At which biaxial strain in the (001) plane does the mean nearest-neighbour distance of VCr2As2I2 (C2/m) reach 2.5105 Å, within 0.0008 Å? Calculations with SevenNet-0 in SevenNet can answer this. Runs were possible at a fixed set of settings only. These were -2, -1, 0, +1 and +2 %.

The search begins at 0 %, with a result of 2.5030 Å.

It is known that stretching a crystal usually moves its atoms apart. With the value too low, the search turns to +2 %. The result there is 2.5103 Å. The value is within the tolerance. No further runs are needed.